Calculations with r2SCAN in VASP 6.6.1 are used to find the pressure at which SnSiO4 (R-3m) has a minimum direct gap of 3.70 eV, within 0.03 eV. The available settings are limited to 0, 2, 4 and 8 GPa.

The search is started at 0 GPa, where 3.55 eV is obtained. 4 GPa was chosen next and gave 3.87 eV. It was selected because the first run, made at an extreme setting, gave a value that was too low, which leaves only the settings on one side. From a straight line through the two most recent results, the target is expected near 1.9 GPa. At 2 GPa, the closest available setting, 3.72 eV is obtained. With this, 3.70 eV is reached within the tolerance, and no further setting is tried.